Our goal is a mean nearest-neighbour distance of 2.572 Å for In2AsP (P-4m2), within 0.001 Å, and the setting we can change is the biaxial strain in the (001) plane. We find it by running PBEsol calculations in GPAW 26.7.0. It helps to know from the start that runs are possible only at -0.5, 0, +0.5 and +1 % and at no setting in between.

To start, we run the calculation at +0.5 %. It gives 2.576 Å. The value so far is too high. We know that stretching a crystal usually moves its atoms apart, so the next setting should lie on the side this points to. We try -0.5 %, which gives 2.568 Å. A linear estimate from the last two runs puts the target at about 0.00 %. The nearest setting we can use is 0 %, which gives 2.572 Å. We have reached 2.572 Å within the tolerance, and the search ends here.